Question: for which biaxial strain in the (0001) plane is the density of TiTa2NbC4 (R3m) equal to 10.35 g/cm³, within 0.02 g/cm³? I settle it with calculations at the PET-MAD-S 1.6 level in UPET. For the calculations, I am limited to -2, -1, 0, +1 and +2 %.

My first calculation is at 0 %, and the result is 10.47 g/cm³. With the value too high, I use the fact that stretching a crystal usually lowers its density and pick +2 % next. This gives 10.23 g/cm³. From the last two points, a straight line gives roughly +1.0 %. The closest setting I can use is +1 %, and it gives 10.35 g/cm³. I am now within the tolerance of the target and stop after three runs.